Screening films that contain selenium for a target electron affinity

The search covers 10 films that contain selenium, with the goal of an electron affinity of 2.4 eV within 0.1 eV. One candidate at a time is calculated with LAK, run in VASP 6.6.1. All crystals were first relaxed with LDA, and the calculations were then performed on the relaxed structures. Previous calculations supply the band gap of all candidates, as shown in the table below.

| candidate | crystal structure | film | band gap (eV) |
|---|---|---|---|
| CdSe(10-10) | wurtzite | 14.8 Å | 1.8 |
| Ge2Pb5Se7(110) | – | 15 Å, Ge at the surface | 0.2 |
| Bi3SbTe5Se(010) | Cm | 4.3 Å | 1.3 |
| CdPbTeSe(11-20) | R3m | 8.5 Å | 1.3 |
| Ge3Se2O4(101) | – | 7 Å, Se at the surface | 1.2 |
| Zn2TeSe(11-20) | P3m1 | 8.2 Å | 2.7 |
| Sn2Pb5Se7(110) | – | 15 Å, Sn at the surface | 0.5 |
| BeSe(110) | zinc blende | 3.6 Å | 4.2 |
| Zn3Cd2Se2S3(11-20) | R3m | 5.9 Å | 2.7 |
| Cd2Pb5Se7(110) | – | 15 Å, Cd at the surface | 0.4 |

Previous work on films that contain selenium indicates that a larger band gap usually accompanies a smaller electron affinity. This relation helps decide which candidate to try next.

The first candidate is Zn3Cd2Se2S3(11-20), and its electron affinity comes out as 3.5 eV.

The value is above the target. The next candidate therefore has a larger band gap: BeSe(110), at 4.2 eV, gives 2.4 eV.

This is the crystal the search was looking for, so no further candidates need to be checked.